Biaxial strain in the (111) plane required for a target mean nearest-neighbour distance in LiF (rock salt)

The question here is at which biaxial strain in the (111) plane the mean nearest-neighbour distance of LiF (rock salt) reaches 2.0009 Å, within 0.0008 Å. Calculations with PBEsol+D3(BJ) in GPAW are used to answer it. Runs are possible at -0.5, 0, +0.5 and +1 % and at no other setting.

At +1 %, the first calculation gives 2.0112 Å. With the result too high, the choice of the next setting follows from the fact that stretching a crystal usually moves its atoms apart. Running +0.5 % gives 2.0062 Å. A linear estimate from the last two runs puts the target at about -0.03 %. We run the nearest available setting, 0 %, and get 2.0010 Å. This is within the tolerance, so the search ends here after three runs.